Which of 13 crystals that contain oxygen has a refractive index of 2.499, within 0.040? To find out, we run LDA calculations in Quantum ESPRESSO, one candidate per run. Just so it's clear where the structures come from, they had been relaxed with PBE beforehand, not with the method used for these values. Here is the minimum direct gap for every candidate, taken from earlier calculations:

| candidate | structure | minimum direct gap (eV) |
|---|---|---|
| BaTiO3 | cubic perovskite | 1.83 |
| YAuO2 | P6_3/mmc | 2.67 |
| RbBrO3 | R3m | 3.93 |
| BaTiO3 | R3m | 3.01 |
| LaYO3 | P3m1 | 4.32 |
| KNO3 | R3m | 2.87 |
| SiO2 | rutile | 5.05 |
| MgZnO2 | R-3m | 2.71 |
| BaTiO3 | Amm2 | 2.83 |
| SrTiO3 | cubic perovskite | 2.13 |
| RbIO3 | R3m | 2.74 |
| La2O3 | P-3m1 | 3.84 |
| TiO2 | P4_2/mnm | 1.77 |

Earlier results for crystals that contain oxygen show that those with a larger minimum direct gap mostly have a lower refractive index, so we use that to choose. We start with TiO2, whose refractive index comes out as 2.837. That is too high, so a crystal with a larger minimum direct gap comes next: YAuO2, with a minimum direct gap of 2.67 eV. It gives 2.354. Drawing a straight line through these two points, the target falls near a minimum direct gap of 2.40 eV. Closest among the remaining crystals is SrTiO3 (2.13 eV), which gives 2.521. Here we have it: this crystal is the one we wanted.